**Looking among crystals of space group Cmmm for a set density**

A density of 6.8 g/cm³, to within 0.2 g/cm³, is wanted from among 11 crystals of space group Cmmm. The density is worked out in UPET with PET-MAD-S 1.6, one crystal at a time. The candidates, with their known mean atomic mass:

```
candidate	mean atomic mass (u)
Ca3PbF8	40.0
TiSi3O8	21.7
HfGe3O8	43.7
AlRe2B2	84.2
VGaO4	30.8
Nb4CN3	53.2
YGa3N4	44.3
TiAl6Mo	38.2
CoNi3Si8	38.3
Al6Cu2Ru	43.3
VMoGe4	72.9
```

In earlier results for crystals of space group Cmmm, the density was mostly higher where the mean atomic mass was higher. This rule, limited to crystals of space group Cmmm, informs the selection.

First candidate: TiAl6Mo. It gives 4.2 g/cm³.

The result falls short. Choosing a higher mean atomic mass leads to Nb4CN3 (53.2 u), which gives 8.0 g/cm³.

Linear estimate from the last two results: a mean atomic mass of about 48.5 u. The closest remaining candidate is YGa3N4, at 44.3 u. It gives 6.9 g/cm³.

This is the crystal that was looked for, so the search ends here.